### Dependence of the mean nearest-neighbour distance of PtO2 (CdI2 type) on biaxial strain in the (0001) plane, with a search for a set value

Calculations with PBE+D3(BJ) in GPAW serve to establish the biaxial strain in the (0001) plane at which PtO2 (CdI2 type) attains a mean nearest-neighbour distance of 2.0504 Å, within 0.0010 Å. The available runs are restricted to the settings 0, +1.2, +2.4 and +3.6 %.

A first calculation at +3.6 % gives 2.0702 Å. As the current value is too high and stretching a crystal usually moves its atoms apart, the search moves to +2.4 %. The result there is 2.0599 Å.

A linear estimate from the last two runs places the target near +1.3 %. The closest setting available, +1.2 %, yields 2.0502 Å. The result agrees with the target of 2.0504 Å within the tolerance, so no further run is needed.